Among 15 crystals of two elements, a crystal is sought whose Debye temperature equals 438.57 K to within 10.00 K. Candidates are calculated one after the other with PET-MAD-S 1.6 in UPET. The following table lists the mean nearest-neighbour distance of the candidates, taken from earlier calculations.

| candidate | structure | mean nearest-neighbour distance (Å) |
|---|---|---|
| MgTe | wurtzite | 2.80 |
| Si3Ge | P3m1 | 2.37 |
| TiOs | CsCl type | 2.68 |
| Nb2Ru | I4/mmm | 2.78 |
| CdSb2 | P2_1/m | 2.97 |
| Ga13C2 | R-3m | 2.14 |
| NbRh3 | Cu3Au type | 2.73 |
| YN | rock salt | 2.45 |
| GeSn | wurtzite | 2.66 |
| Mg5Cd | P-62m | 3.11 |
| NbMo2 | I4/mmm | 2.75 |
| TiP | rock salt | 2.50 |
| AlMo3 | Immm | 2.65 |
| Al5Pt | I4/mcm | 2.59 |
| OsS2 | Pa-3 | 2.28 |

The choice is guided by earlier results for crystals of two elements, in which those with a larger mean nearest-neighbour distance mostly have a lower Debye temperature.

A first calculation for YN yields 610.29 K. Since the value is too high, a candidate with a larger mean nearest-neighbour distance follows, namely MgTe with 2.80 Å. The calculation gives 195.73 K. A straight line through the last two results puts the target at a mean nearest-neighbour distance of about 2.59 Å. Al5Pt comes nearest among those left, at 2.59 Å. It gives 433.25 K. Having reached the target after three runs, the search ends with this crystal.